The goal is a band gap of 1.025 eV, to within 0.100 eV, among 11 crystals of four elements. Candidates are calculated one after another with RPBE in GPAW. Before the property calculations, each structure was relaxed with PBEsol.

The candidates and their known mean atomic mass:

| candidate | mean atomic mass (u) |
|---|---|
| SiGeSn4O8 (P3m1) | 50.3 |
| NiPtSiGe (Pm) | 88.6 |
| CdAgAsO4 (Cmcm) | 51.3 |
| Al3Sb5As4P4 (P1) | 69.6 |
| CdPb2SeS2 (P-3m1) | 111.7 |
| Si2GeSnO8 (C2) | 31.3 |
| KLaSn2O6 (P4/mmm) | 51.1 |
| In3CuAs2Se2 (P-4m2) | 89.5 |
| ZrSnPb2O6 (Amm2) | 72.0 |
| Ca4SbPO (Amm2) | 47.0 |
| CuAgPdBi (P3m1) | 121.7 |

Guide for the choice: in earlier results for crystals of four elements, the band gap was mostly smaller where the mean atomic mass was higher. The calculation for Al3Sb5As4P4, the first candidate, yields 0.159 eV. Below the target. Next is Ca4SbPO, whose mean atomic mass is lower at 47.0 u, with a result of 1.095 eV. This is the crystal that was looked for. Total: two runs.